For Sc2TaNbO8 (I-4), find the biaxial strain in the (001) plane that gives a minimum direct gap of 4.371 eV, within 0.010 eV. Method r2SCAN, program VASP. Settings other than -3, -2, -1 and 0 % cannot be run.

At -1 % the result is 4.272 eV. The result is too low. To find the direction, a run at 0 % follows: 4.171 eV. A straight line through the last two results points to about -2.0 %. -2 % is the nearest setting and gives 4.334 eV. Still short of the target. Continuing to -3 % gives 4.378 eV. This lies within tolerance. No further runs are needed.